The surface energy of films with (111) faces and the search for a target value

We want to find which of 10 films with (111) faces has a surface energy of 0.35 J/m², within 0.06 J/m². We calculate the surface energy for one candidate at a time with r2SCAN in VASP.

The table below lists the mean nearest-neighbour distance for each candidate, taken from earlier calculations.

| candidate | crystal structure | film | mean nearest-neighbour distance (Å) |
|---|---|---|---|
| AgAu3(111) | Cu3Au type | 9.4 Å | 2.894 |
| Cs2SnBr6(111) | Fm-3m | 6.2 Å | 2.879 |
| Rb2SbCl6(111) | Fm-3m | 17.5 Å | 2.740 |
| Cu3Ag(111) | Cu3Au type | 4.3 Å | 2.532 |
| Pd(111) | fcc | 17.9 Å | 2.760 |
| Cs2PtI6(111) | Fm-3m | 13.0 Å | 2.993 |
| Al(111) | fcc | 11.7 Å | 2.821 |
| Ni(111) | fcc | 10.2 Å | 2.446 |
| Ba(111) | fcc | 10.7 Å | 4.472 |
| Th3Na(111) | Cu3Au type | 5.7 Å | 3.366 |

Among films with (111) faces, a larger mean nearest-neighbour distance mostly goes with a lower surface energy, according to earlier results. This guides which candidate I pick next.

We start with Al(111), whose surface energy comes out at 0.94 J/m².

Since the last value is too high, the next candidate is Th3Na(111), with a larger mean nearest-neighbour distance of 3.366 Å. We obtain 0.82 J/m².

To bring the result down, we look for a crystal with a larger mean nearest-neighbour distance. Ba(111), at 4.472 Å, gives 0.32 J/m².

This matches 0.35 J/m² within the tolerance, so the search ends here after three runs.